Calculations with PBE in VASP 6.6.1 are used to determine the biaxial strain in its plane at which PtS2 (single layer) has a film height of 2.364 Å, to within 0.009 Å. No settings other than 0, +1.2, +2.4 and +4.8 % were considered in the runs.

We begin at +1.2 %, where the calculation yields 2.409 Å.

This is too high, and a single run does not show which way to go, so a second run is made at 0 %. It gives 2.456 Å.

A linear estimate from the last two results places the target near +2.3 %. We therefore run at +2.4 %, the closest available setting, and obtain 2.362 Å.

This meets the target of 2.364 Å within the tolerance, which concludes the search after three runs.